A search among films that contain aluminium for a chosen band gap

I sought, among 13 films that contain aluminium, a crystal with a band gap of 3.0 eV within 0.1 eV. The band gap was computed with PBEsol in VASP, one candidate at a time.

From earlier calculations, the mean nearest-neighbour distance of each candidate is already known. I list these values in the following table.

```
candidate        crystal structure    film  mean nearest-neighbour distance (Å)
AlPd(110)                CsCl type  12.9 Å                               2.5891
AlP(11-20)                wurtzite   7.7 Å                               2.3254
AlSb(11-20)               wurtzite  13.1 Å                               2.6520
AlAuS3(010)                     Cc   5.6 Å                               2.2476
ScZnAlO4(11-20)                R3m   8.1 Å                               1.9083
Al2Ge2O7(001)                 C2/c   9.1 Å                               1.7478
AlCoRu(100)                   I4mm   5.7 Å                               2.4619
AlAu2(001)                  I4/mmm  17.5 Å                               2.7156
AlRu(110)                CsCl type  17.0 Å                               2.5705
Sc3AlN4(11-20)                R-3m   4.7 Å                               2.0721
AlN(11-20)                wurtzite   9.4 Å                               1.8444
Al4Ag3(100)                   C2/m  11.4 Å                               2.6953
AlGaAsN(11-20)                 R3m   5.3 Å                               2.0208
```

Among films that contain aluminium, a larger mean nearest-neighbour distance has mostly gone together with a smaller band gap in earlier results, and I let this guide my choice.

I began with AlAu2(001), for which the band gap comes out as 0.0 eV. As the value is too low, I went on to ScZnAlO4(11-20), whose mean nearest-neighbour distance of 1.9083 Å is smaller. The calculation gives 2.5 eV. Too low. The next choice is therefore Al2Ge2O7(001), with a smaller mean nearest-neighbour distance of 1.7478 Å. Its result is 3.4 eV. A straight line through the last two results puts the target at a mean nearest-neighbour distance of about 1.8191 Å. Of the remaining candidates, AlN(11-20) comes nearest, at 1.8444 Å, and it gives 3.0 eV. This is the crystal I was looking for, so the search ends here, after four runs.